The task is to find the biaxial strain in the (001) plane at which the band gap of ZrO2 (P4_2/nmc) reaches 3.320 eV, within 0.030 eV. Calculations with LDA in FLEUR MaX-R8.1 answer it. The geometries were not relaxed in these runs. They had been relaxed with PBEsol before. Only 0, +1, +2 and +3 % can be used. Other settings are not available for runs.

At +2 %, the first calculation gives 3.533 eV. The result lies above the target. A second setting is needed to see the trend. At +1 %, the value is 3.736 eV. A linear estimate from the last two runs points to about +3.0 %. The closest setting that can be used is +3 %. The result there is 3.336 eV. That is close enough to 3.320 eV. No further runs are needed.